The task is to find the strain along [001] under uniaxial stress at which the uniaxial stress of TaAl3 (I4/mmm) reaches 4.03 GPa, within 0.50 GPa. PET-OMat-S calculations in UPET provide the answer. The setup permits calculations at -2, -1, +1 and +2 % and at no other settings.

The search begins at -1 %, which gives -2.31 GPa.

The current result is too low, and more stretching needs more tensile stress. The search therefore tries +2 % next and obtains 4.25 GPa. That meets the target of 4.03 GPa within the tolerance, and the search stops.